**Finding the strain along [1-100] under uniaxial stress for a target density in Ga2TeSe (P-3m1)**

The goal is the strain along [1-100] under uniaxial stress at which Ga2TeSe (P-3m1) has a density of 5.259 g/cm³, to within 0.004 g/cm³. Runs use PBE+D3(BJ) in VASP 6.6.1. Runs are restricted to -1.5, -0.75, 0, +0.75 and +1.5 %, and no other settings can be requested.

The first run, at −0.75 %, gives 5.305 g/cm³. The current result is too high, and stretching a crystal usually lowers its density. The search therefore moves to +0.75 % and obtains 5.260 g/cm³. This matches the target of 5.259 g/cm³ within tolerance. The search stops after two runs.